Among 13 crystals that contain hafnium, we look for a band gap of 2.000 eV. Anything within 0.070 eV will do. The band gap comes from PBEsol calculations in CP2K, done for one candidate after another. A note on structures. These were relaxed with PBE+D3(BJ) before the calculations here. We already know the mean atomic mass for every candidate. Here it is:

```
candidate    structure  mean atomic mass (u)
ZrHfS4            C2/m                  66.3
MgHfO3            P4mm                  50.2
ZrHfTe2Se2          Pm                 113.8
ZrHfSe2S2           Pm                  82.0
HfSnS4           P-3m1                  70.9
Hf2TiSe6         P-3m1                  97.6
ZrHf2Te3Se3       P3m1                 118.7
ZrHfS4           P-3m1                  66.3
HfSnSe2S2         P3m1                  86.5
HfSeS             P3m1                  96.5
ZrHfN2Cl2          R3m                  61.4
HfS2         CdI2 type                  80.9
Hf5Se2S8         P-3m1                  87.1
```

Here a rule from crystals that contain hafnium helps. As the mean atomic mass goes up, the band gap mostly goes down in these crystals. We choose accordingly.

1. Our first calculation is for HfSnSe2S2. It gives 0.636 eV.
2. Since the value is too low, a crystal with a lower mean atomic mass is chosen next. This is ZrHfN2Cl2, with 61.4 u, and it gives 1.858 eV.
3. To bring the value up, the next candidate has a lower mean atomic mass: MgHfO3 (50.2 u). The result is 2.047 eV.

This crystal is the one we were looking for.